For CuIr (WC type), I'm looking for the biaxial strain in the (0001) plane that gives a Fermi velocity of 2.89 ×10⁵ m/s ± 0.01 ×10⁵ m/s, using PBE in SIESTA. The runs are limited to the following settings: 0, +0.75, +1.5 and +2.25 %.

The first calculation, at 0 %, gives 3.00 ×10⁵ m/s. First run: an extreme setting, and the value is too high. There is nothing further out in that direction, so the search moves the other way. +1.5 % gives 2.81 ×10⁵ m/s. The last two runs, joined by a straight line, hit the target at roughly +0.87 %. +0.75 % is the nearest setting I can use, and it gives 2.90 ×10⁵ m/s. This one is inside the tolerance, and the search ends with three runs.